Data on Zr2HfTiN4 (Pmm2): mean nearest-neighbour distance versus biaxial strain in the (001) plane

This section follows a search for the biaxial strain in the (001) plane that brings the mean nearest-neighbour distance of Zr2HfTiN4 (Pmm2) to 2.2112 Å, with a tolerance of 0.0030 Å, based on PBEsol runs in VASP. Runs are available at -3, -1.5, 0, +1.5 and +3 % and at no other settings, which means the setting in question can only be one of these.

The first run, at 0 %, gives 2.1996 Å. It is known that stretching a crystal usually moves its atoms apart. With the current value too low, this pointed the search toward +3 %, and the run there gave 2.2204 Å. A linear estimate from the last two results places the target near +1.7 %. The closest setting available is +1.5 %, where the value is 2.2110 Å. This satisfies the tolerance, and the search is complete.